Density of states near the Fermi level of La2Sn (P6_3/mmc) as a function of share of La replaced by Ca

Problem: at which share of La replaced by Ca does the density of states near the Fermi level of La2Sn (P6_3/mmc) reach 0.759 states/eV per atom, within 0.050 states/eV per atom? Calculations with PBEsol in VASP 6.6.1 answer this. The structures used here are those relaxed with PBE. Runs can be carried out at 25, 50, 75 and 100 % and at no other setting.

A first calculation at 75 % returns 0.543 states/eV per atom. Too low. To find the direction, a second run follows at 50 %, with the result 0.748 states/eV per atom. The deviation from the target 0.759 states/eV per atom is within the tolerance. The search ends here.